### Control of the density of ZrHf2TiO8 (P-42m) by the biaxial strain in the (001) plane

Calculations with PBE in VASP locate the biaxial strain in the (001) plane at which the density of ZrHf2TiO8 (P-42m) comes to 7.895 g/cm³, accepting a deviation of 0.020 g/cm³. We compute this quantity only at -4.5, -3, -1.5 and 0 %.

At −4.5 %, the calculation yields 8.284 g/cm³. So far the value is too high. The known trend that stretching a crystal usually lowers its density points toward −3 %, and the run there produces 8.156 g/cm³. The straight line through the two most recent points crosses the target at roughly +0.1 %. Running at 0 %, as close as the settings allow, gives 7.890 g/cm³. This result lies within the tolerance, and the search ends.